**The volume per atom of crystals that contain gallium and the choice of a candidate**

Here the task is to find, among 10 crystals that contain gallium, a crystal with a volume per atom of 28.6 Å³, within 0.7 Å³. The volume per atom is calculated in MACE with MACE-MPA-0, candidate by candidate. Below, each candidate is listed with its mean atomic mass, which is already known.

```
candidate           mean atomic mass (u)
Y2AlGa2N5 (I4mm)                      41
NbGaO4 (P-4m2)                        38
GaIn2Sb3 (C222)                      111
Ga3In2As5 (I-4m2)                     81
Ga3SbAs2 (P3m1)                       80
LaGaInNi (Cmmm)                       96
Sc2GaInSe6 (P-6m2)                    75
GaAuTeS (R3m)                        107
AlGa2N3 (P-3m1)                       35
Sc3HfAl2Ga2 (C2/m)                    63
```

For crystals that contain gallium, previous results indicate that the volume per atom is mostly larger where the mean atomic mass is higher. The search uses this to select candidates.

The calculation for the first candidate, GaIn2Sb3, yields 33.9 Å³.

The result is too high. The next candidate therefore has a lower mean atomic mass: LaGaInNi, at 96 u, which gives 22.2 Å³.

The last two results, joined by a straight line, point to a mean atomic mass of about 104 u. The next candidate is GaAuTeS, whose mean atomic mass of 107 u comes closest, and it gives 28.2 Å³.

The value matches 28.6 Å³ within the tolerance, so this is the crystal sought.